Using BEEF-vdW in VASP, we search for the share of Hf replaced by Zr that gives HfO2 (P2_1/c) a band gap of 3.71 eV, within 0.02 eV. The settings available for the runs were 0, 25, 50, 75 and 100 %, and no others.

At 75 %, the first calculation gives 3.75 eV. This is too high, but a single point does not show the direction, so we make a second run at 50 %. The result is 3.88 eV. The last step went the wrong way, so we go to the other side, to 100 %. It gives 3.70 eV. The result is within the tolerance, so the search is complete after three runs in total.